Target: a band gap on the k-point mesh of 2.35 eV, within 0.10 eV. Candidates: 10 crystals of three elements. Each is calculated in turn with PBE+U in VASP. Zero stands for any gap under 0.1 eV.

Earlier calculations give the formation energy for every candidate. The table lists them.

```
candidate          formation energy (eV/atom)
Li6FeO4 (P1)                           −1.910
Fe3PO7 (R3m)                           −2.047
EuAl6Fe6 (Immm)                        −0.274
FeI2O6 (P2_1)                          −1.040
Eu3GaP3 (Cmce)                         −1.006
Gd5Al9Ga6 (R-3m)                       −0.452
SrFeF4 (Cmc2_1)                        −3.382
Sr4Fe3F14 (P-62m)                      −3.501
V7SbO12 (C2/m)                         −2.255
FeNiF5 (C2/c)                          −2.461
```

Among crystals of three elements, a higher formation energy mostly goes with a smaller band gap on the k-point mesh. Earlier results show this. The search uses it as a guide.

The first calculation is for SrFeF4. The result is 3.41 eV.

The value lies above the target. So the next candidate should have a higher formation energy. FeNiF5 is chosen, at −2.461 eV/atom. Its result is 3.59 eV.

With FeNiF5, the value moved the wrong way. So the formation energy alone does not decide the outcome. Since the value is too high, Li6FeO4 follows. Its formation energy of −1.910 eV/atom is higher. The calculation gives 2.37 eV.

This is the crystal looked for. The search concludes.